**The pressure required for a chosen density in Ni3PdSiGe (Pmma)**

The task is to find the pressure that puts the density of Ni3PdSiGe (Pmma) at 8.725 g/cm³, with a tolerance of 0.010 g/cm³. We calculate with PET-OMat-S, using UPET. The available settings are 0, 1.5, 3, 4.5 and 6 GPa. There are no runs at any other setting.

The first run is at 0 GPa and gives 8.448 g/cm³. Current value: too low. The physics says that pressure raises the density, so the next setting is 3 GPa, and it yields 8.592 g/cm³.

A straight line through the last two runs reaches the target at about 5.8 GPa. The nearest available setting is 6 GPa, which gives 8.729 g/cm³. That is close enough to 8.725 g/cm³, within the tolerance, so the search ends after three runs.